### Tuning the mean nearest-neighbour distance of Si (P6_3/mmc) through the biaxial strain in the (0001) plane

This section asks which biaxial strain in the (0001) plane gives Si (P6_3/mmc) a mean nearest-neighbour distance of 2.3272 Å, within 0.0020 Å. Each run is an r2SCAN calculation in VASP. Runs can be carried out at -2.25, -1.5, -0.75 and 0 % but not in between or beyond these settings.

At -2.25 %, the starting point, the result is 2.3155 Å.

So far the value is too low. Since stretching a crystal usually moves its atoms apart, the next run moves to the side that this points to, with -0.75 %, and gives 2.3387 Å.

A linear estimate through the two most recent results points to about -1.49 %. At -1.5 %, the nearest setting available, we get 2.3269 Å.

This is close enough to the target of 2.3272 Å, within the tolerance, and the search ends after three runs.

All runs mentioned above appear in the table below, arranged in the order in which they were performed.

| strain (%) | mean nearest-neighbour distance (Å) |
|---|---|
| -2.25 | 2.3155 |
| -0.75 | 2.3387 |
| -1.5 | 2.3269 |